**Which of the crystals that contain magnesium has the wanted formation energy**

From 12 crystals that contain magnesium, find one with a formation energy of −0.58 eV/atom, to within 0.08 eV/atom. Candidates are calculated singly with r2SCAN in VASP. For each candidate, earlier calculations provide the mean nearest-neighbour distance:

| candidate | structure | mean nearest-neighbour distance (Å) |
|---|---|---|
| Mg3Pb3Se4S2 | P4mm | 2.7079 |
| RbMgSb | P4/nmm | 3.1987 |
| MgS | P6_3mc | 2.4465 |
| BaMgI2F2 | Cm | 2.4141 |
| MgWN2 | P6_3/mmc | 2.1330 |
| MgCd3Co2O6 | P31m | 2.0143 |
| Mg2PbS3 | P-3m1 | 2.6818 |
| MgMn6Sn6 | P6/mmm | 2.8288 |
| La2MgAu2Sn | P3m1 | 2.9296 |
| NaMgAlSe3 | C2/c | 2.4631 |
| CaMg3 | Fm-3m | 3.2275 |
| Mg3SeO2 | P-3m1 | 2.2835 |

Earlier results for crystals that contain magnesium show that those with a larger mean nearest-neighbour distance mostly have a higher formation energy. This guides the choice of the next candidate. Candidate one, MgMn6Sn6, has a formation energy of −0.05 eV/atom. Too high. Next is Mg2PbS3, chosen for its smaller mean nearest-neighbour distance of 2.6818 Å, and it gives −1.29 eV/atom. By a linear estimate from the last two results, the target lies at a mean nearest-neighbour distance near 2.7660 Å. Closest among the rest is Mg3Pb3Se4S2, at 2.7079 Å, which gives −0.99 eV/atom. Final answer: not found. The search aimed at −0.58 eV/atom and was guided by a rule which, with the results in hand, puts the required mean nearest-neighbour distance between 2.7079 Å and 2.8288 Å. Every untried candidate lies outside this range. Over the three runs, the closest result was −0.99 eV/atom, for Mg3Pb3Se4S2.